## Which of the crystals that contain mercury reaches the wanted minimum direct gap?

Which of 11 crystals that contain mercury has a minimum direct gap of 2.337 eV, within 0.070 eV? We calculate the minimum direct gap one candidate at a time with rev-vdW-DF2 in VASP 6.6.1. The table shows the volume per atom of every candidate, taken from earlier calculations.

```
candidate          volume per atom (Å³)
Mg3HgTe4 (R3m)                    34.34
HgWSeO6 (P-42_1m)                 13.83
Cd3HgS4 (Cm)                      25.76
CrHg2O4 (C2/c)                    16.61
MgHgS2 (R3m)                      22.04
HgWSO6 (P-42_1m)                  13.89
HgPb3Te4 (R3m)                    43.07
Hg2WO4 (C2/c)                     16.52
HgAsI2N (Amm2)                    31.99
HgWTeO6 (P-42_1m)                 14.46
HgTe (P3_221)                     31.26
```

For crystals that contain mercury, earlier results show that the minimum direct gap mostly falls as the volume per atom rises, with a larger volume per atom giving a smaller minimum direct gap. This steers the search. First we calculate Cd3HgS4 and obtain 0.523 eV. The last value lies below the target, so the next candidate needs a smaller volume per atom. We choose HgWSeO6 (13.83 Å³), which gives 2.303 eV. This is the crystal in question, and the search ends after two runs.